Problem: from 14 crystals of four elements, find a crystal with an effective electron mass of 0.376 mₑ (tolerance 0.020 mₑ). The effective electron mass is computed with LDA in VASP for one candidate at a time. The structures were not relaxed with the method used here but were obtained earlier with PBEsol. The table below gives the band gap of every candidate, taken from earlier calculations.

| candidate | structure | band gap (eV) |
|---|---|---|
| ZnSi2GeO7 | C2 | 3.6 |
| Cs2AlCuCl6 | P-3m1 | 2.2 |
| NaLaHf2O6 | I-42m | 3.9 |
| K3LiNb4O12 | R3m | 2.2 |
| Cd2GeSnO6 | R3 | 0.9 |
| HfZnSi2O7 | C2 | 4.0 |
| ZnSi2SnO7 | C2 | 3.1 |
| ScAlIn2O6 | R3 | 2.8 |
| Lu2MgHfO6 | R3 | 4.5 |
| BaZr2PbO6 | Amm2 | 3.4 |
| Ba3In2O5F2 | I4/mmm | 1.8 |
| YAlIn2O6 | R3 | 2.5 |
| ZnTeH4N2 | P2_1 | 2.1 |
| LuAlIn2O6 | R3 | 2.5 |

Earlier results for crystals of four elements show that those with a larger band gap mostly have a larger effective electron mass. This guides the choice of candidates. For BaZr2PbO6, chosen first, the result is 0.607 mₑ. A candidate with a smaller band gap should bring the value down. The next one is YAlIn2O6, whose band gap is 2.5 eV, and it gives 0.306 mₑ. The last two points, taken on a straight line, give about 2.7 eV as the band gap for the target. The nearest remaining crystal is ScAlIn2O6, at 2.8 eV, and it yields 0.337 mₑ. A straight line through the last two results puts the target at a band gap of about 3.2 eV. Of the remaining candidates, ZnSi2SnO7 comes nearest (3.1 eV) and gives 0.387 mₑ. With a result this close to 0.376 mₑ, this crystal is the one looked for, and the search is complete.